Among 11 crystals that contain carbon, I searched for one whose effective electron mass is 0.355 mₑ to within 0.060 mₑ. Each candidate was calculated separately with r2SCAN in VASP. I took the structures from an earlier relaxation at the PBEsol level. For each candidate, the band gap from earlier calculations is as follows.

```
candidate            band gap (eV)
Li2SeC2SN2 (Pm)              4.479
Ga2CS (R3m)                  1.156
CaCO3 (R-3c)                 5.720
Sc2CF2 (P-3m1)               1.261
Cu2SeC2SN2 (Pm)              2.223
Ag2SiSnCO7 (P2_1/m)          2.117
CuBiC2O6 (R-3)               1.193
CaMgC2O6 (R-3)               5.782
Li2SiSnCO7 (P2_1/m)          3.995
Si3SnC4 (Cm)                 2.329
MnCN2 (P-6m2)                1.218
```

Earlier results for crystals that contain carbon link the two properties: a larger band gap mostly means a larger effective electron mass. I pick the candidate accordingly.

1. My first calculation was for CaCO3. It gave 1.902 mₑ.
2. To bring the value down, I picked Sc2CF2, with a smaller band gap (1.261 eV), and got 0.648 mₑ.
3. Since the value exceeds the target, I took Ga2CS, whose band gap is smaller at 1.156 eV. The result was 0.331 mₑ.

This crystal is the one I was looking for.